Finding the pressure that gives Al2GaInO6 (R3) the band gap we want

We want the pressure at which the band gap of Al2GaInO6 (R3) reaches 3.465 eV, within 0.010 eV, and we find it with PBEsol calculations in VASP. The runs are limited to 0, 2.5, 5 and 7.5 GPa, and nothing in between.

Running first at 5 GPa, we get 3.380 eV. That lands below the target. To see which way to go, we run a second time at 7.5 GPa and get 3.469 eV. Close enough: the result sits within the tolerance, so the search ends here. We can interpolate between the runs to find where exactly 3.465 eV falls: at about 7.39 GPa.